For 11 crystals that contain tin, the band gap is calculated with revTPSS in VASP, candidate by candidate, until one reaches 3.063 eV within 0.100 eV. A prior relaxation with r2SCAN provided the crystal structures for these calculations. The mean atomic mass of each candidate is already known and is listed below.

| candidate | structure | mean atomic mass (u) |
|---|---|---|
| Cu2SnTe3 | Cc | 104.77 |
| Sn5Te4Se | I4/mmm | 118.29 |
| Ag3Sn4 | I4/mmm | 114.06 |
| Si6Ge3Sn3N16 | P1 | 34.52 |
| AuSn4 | Ccce | 134.36 |
| GaSnBO4 | Pnma | 37.61 |
| Ba4Zr3SnO12 | P4/mmm | 56.68 |
| W2GeSn3 | Cm | 132.74 |
| ZnSn2PbO6 | R3 | 60.60 |
| Cs2SnPbBr6 | Fm-3m | 107.12 |
| SiSn5C6 | P31m | 57.81 |

In crystals that contain tin, the band gap is mostly smaller when the mean atomic mass is higher, as earlier results show. The search uses this trend to pick candidates.

First calculated is AuSn4. Its band gap comes out as 0.000 eV.

The result lies below the target. Next is GaSnBO4, whose mean atomic mass of 37.61 u is lower, and the calculation gives 3.072 eV.

With this value inside the tolerance, the crystal is the one sought, and the workflow finishes after two runs.